Which biaxial strain in the (0001) plane gives ScGaN2 (P3m1) the wanted elastic constant C13

Calculations with PBEsol in Quantum ESPRESSO serve to determine the biaxial strain in the (0001) plane at which ScGaN2 (P3m1) reaches an elastic constant C13 of 115.41 GPa, within 0.70 GPa. The accessible settings are limited to -3, -1.5, 0, +1.5 and +3 %, and no intermediate values can be run.

Starting at -3 %, the result is 127.54 GPa. With the first run at the end of the available range and its result too high, all remaining candidates lie on one side. 0 % is tried next and gives 119.37 GPa. Using a straight line through the last two runs, the estimate is about +1.5 %. The nearest setting, +1.5 %, yields 115.59 GPa. This meets the target of 115.41 GPa within the tolerance, and no further runs are needed after three runs.